Finding the thickness of a film with (11-20) faces that gives MgGeN2 (P3m1) a chosen ionisation energy

Using VASP 6.6.1 with PBEsol, we search for the thickness of a film with (11-20) faces at which MgGeN2 (P3m1) reaches an ionisation energy of 5.3 eV, within 0.1 eV. Calculations are available only at the following settings: 4.8, 6.4, 8 and 9.6 Å.

The first run, at 9.6 Å, gives 4.8 eV. Since the first run already sat at one end of the range of settings and its value was too low, the remaining candidates all lie on one side of it. Of these, 8 Å comes next, and it gives 4.9 eV. We are closer now, though not yet there, so we go on in the same direction to 4.8 Å. This gives 5.3 eV. That is close enough to 5.3 eV, and the search stops after three runs.

All the runs discussed so far appear in the table below, listed in the order they were done.

```
thickness (Å)	ionisation energy (eV)
9.6	4.8
8	4.9
4.8	5.3
```